Which share of In replaced by Al gives In4SbAsP2 (Pm) the wanted Debye temperature

Using PET-OMat-S+D3(BJ) in UPET, I searched for the share of In replaced by Al at which In4SbAsP2 (Pm) has a Debye temperature of 239 K, to within 7 K. The available runs cover 0, 25, 50, 75 and 100 % and nothing in between.

The first run, at 75 %, gives 340 K.

Since the result is too high and one point gives no direction, I add a run at 25 %. It gives 256 K.

Right direction, but not far enough. At 0 % the result is 238 K.

This result meets the target within the tolerance, and three runs were enough.

Between the runs, the interpolated setting for exactly 239 K is about 1.4 %.